Adjusting biaxial strain in the (100) plane to reach a specified mean nearest-neighbour distance in LiZr2S4 (C2/m)

Which biaxial strain in the (100) plane gives LiZr2S4 (C2/m) a mean nearest-neighbour distance of 2.5523 Å, to within 0.0010 Å? This is determined by calculations with PET-OMat-S in UPET 0.3.1. No settings other than -3.6, -2.4, -1.2 and 0 % can be run.

A first calculation at 0 % yields 2.5803 Å.

The result so far is too high, and stretching a crystal usually moves its atoms apart. This points to -1.2 %. Result: 2.5705 Å.

From the last two runs, a linear estimate gives roughly -3.4 %. The closest setting that can be used is -3.6 %. It yields 2.5525 Å.

That meets the target of 2.5523 Å. Search complete.